**Screening crystals that contain magnesium for a given shear modulus**

The aim is to find, among 13 crystals that contain magnesium, a crystal with a shear modulus of 58.27 GPa, to within 3.00 GPa. Each candidate is calculated in turn with LDA in the unnamed code. For each candidate, the mean nearest-neighbour distance is already known from earlier calculations:

```
candidate    structure  mean nearest-neighbour distance (Å)
Mg2Zn3CdSe6       P31m                                2.449
MgZnAl4O8        F-43m                                1.903
MgCl2             R-3m                                2.468
Mg4ZnCdSe6        P3m1                                2.514
MgGeN2             R3m                                1.860
Mg5CdSe6          P3m1                                2.549
MgSnN2             R3m                                2.029
MgZn4CdSe6        P3m1                                2.445
MgO           wurtzite                                1.951
Na2MgCd       P6_3/mmc                                3.013
MgSiN2             R3m                                1.770
MgZn3Cd2Se6       P31m                                2.455
Mg2SiGeAs4         I-4                                2.410
```

I rely on a trend from earlier results for crystals that contain magnesium: those whose mean nearest-neighbour distance is larger mostly have a shear modulus that is lower.

The first candidate is Mg4ZnCdSe6, and its shear modulus comes out as 16.45 GPa. Too low. I pick MgSnN2, with a smaller mean nearest-neighbour distance of 2.029 Å, and get 57.74 GPa. This crystal meets the target, which ends the search after two runs.